Using PBE in GPAW, runs at several settings of the biaxial strain in the (100) plane are made until the mean nearest-neighbour distance of Ge3Sn (P-4m2) lies within 0.002 Å of 2.539 Å. Calculations are available only at -2, -1, 0, +1 and +2 %.

The search begins at 0 %, with a result of 2.566 Å.

So far the value is too high. The next setting, -1 %, is chosen on the side indicated by the fact that stretching a crystal usually moves its atoms apart, and it gives 2.552 Å.

Drawing a straight line through the last two results gives about -1.9 % for the target. We use -2 %, the nearest available setting, and obtain 2.538 Å.

With this result inside the tolerance, the search is complete after three runs.

All runs from this section are summarized below in chronological order.

```
strain (%)  mean nearest-neighbour distance (Å)
0                                         2.566
-1                                        2.552
-2                                        2.538
```